For ZnSn3O4 (I4mm), which strain along [001] under uniaxial stress brings the transverse strain to 0.137 %, give or take 0.010 %? We find out by running PBE+D3(BJ) in VASP 6.6.1. Keep in mind that the runs are limited to -2, -1, +1 and +2 %.

At +1 %, the first result is -0.057 %. So far the result is too low. We know that a crystal that is stretched in one direction usually shrinks across it. That points us to -2 %, and this run gives 0.140 %. That is within the tolerance, so the search ends here after two runs. Interpolated between the runs, the setting for exactly 0.137 % comes out near -1.95 %.